# A search through crystals of the CsCl type for a given shear modulus

Which of 14 crystals of the CsCl type has a shear modulus of 42.0 GPa, within 3.0 GPa? To find out, the shear modulus is calculated with PBE in VASP, one candidate at a time. Previous calculations supply the starting point here, namely the mean nearest-neighbour distance of each candidate:

| candidate | mean nearest-neighbour distance (Å) |
|---|---|
| BeCo | 2.244 |
| GaIr | 2.648 |
| CuRu | 2.561 |
| RbI | 3.888 |
| LaHg | 3.390 |
| RuGe | 2.629 |
| KI | 3.762 |
| CoGe | 2.537 |
| HfMn | 2.741 |
| SrTl | 3.569 |
| FeRh | 2.603 |
| CuRh | 2.579 |
| CsI | 4.044 |
| RbCl | 3.464 |

Past results for crystals of the CsCl type suggest that a larger mean nearest-neighbour distance mostly comes with a lower shear modulus. The search leans on that tendency when picking candidates. For CsI, the first crystal tried, the result is 5.5 GPa. The result falls short, which calls for a crystal with a smaller mean nearest-neighbour distance. The choice falls on LaHg, at 3.390 Å, and the calculation gives 16.0 GPa. That is too low, so the next candidate should have a smaller mean nearest-neighbour distance: GaIr, with 2.648 Å. It gives 41.0 GPa. This is within the tolerance of the target value, so this crystal is the answer.